To find the biaxial strain in the (100) plane that gives GeO2 (rutile) a mean nearest-neighbour distance of 1.922 Å within 0.002 Å, I ran a series of PBEsol calculations with VASP. Only a fixed set of settings could be run, namely 0, +1.5, +3 and +4.5 %.

The first run, at 0 %, gave 1.885 Å. The last result was too low, and because stretching a crystal usually moves its atoms apart, the following run used +3 %. It returned 1.917 Å.

Since the value moved toward the target but fell short, I went further, to +4.5 %, and obtained 1.923 Å. The result meets the target of 1.922 Å within the tolerance, which ended the search after three runs. Between the runs, the value of 1.922 Å would be met exactly at roughly +4.25 %.

I list the runs here in the order in which they were performed.

```
strain (%)  mean nearest-neighbour distance (Å)
0                                         1.885
3                                         1.917
4.5                                       1.923
```